Which of 12 crystals of space group Amm2 has a Debye temperature of 383.74 K, within 20.00 K? To answer this, we calculate the Debye temperature with PBEsol in the unnamed code, one candidate at a time.

We begin with what is already known. Earlier calculations provide the mean nearest-neighbour distance for every candidate, and these values are collected here.

```
candidate   mean nearest-neighbour distance (Å)
GaIn3As4                                  2.547
Ti2Pd3WGe3                                2.525
Ta5Nb3N8                                  2.189
Cu2AgSn                                   2.683
Ta2WN3                                    2.199
Al4SiSnO10                                1.831
GaIn3As2P2                                2.495
GaIn3BiAs3                                2.627
ZrHfTi2Si8                                2.522
ZrTiAl4O10                                1.869
Ta2NbN3                                   2.209
In4AsP3                                   2.556
```

Among crystals of space group Amm2, earlier results show a general pattern: where the mean nearest-neighbour distance is larger, the Debye temperature is mostly lower. This helps guide the search.

1. Our first choice is ZrHfTi2Si8, and its Debye temperature turns out to be 594.22 K.
2. This is too high, so a crystal with a larger mean nearest-neighbour distance comes next: Cu2AgSn, with 2.683 Å. It gives 263.02 K.
3. A linear estimate from the two most recent results suggests a mean nearest-neighbour distance of roughly 2.624 Å. The closest candidate left is GaIn3BiAs3, at 2.627 Å, which yields 200.83 K.
4. Here the result for GaIn3BiAs3 went the wrong way, against what the rule of thumb suggests. The mean nearest-neighbour distance is therefore not all that counts. We continue with the search. As the value falls short of the target, a crystal with a smaller mean nearest-neighbour distance is chosen next. This is Ti2Pd3WGe3, at 2.525 Å, and the result is 379.79 K.

This matches the target within the tolerance, so this crystal is the one we were looking for.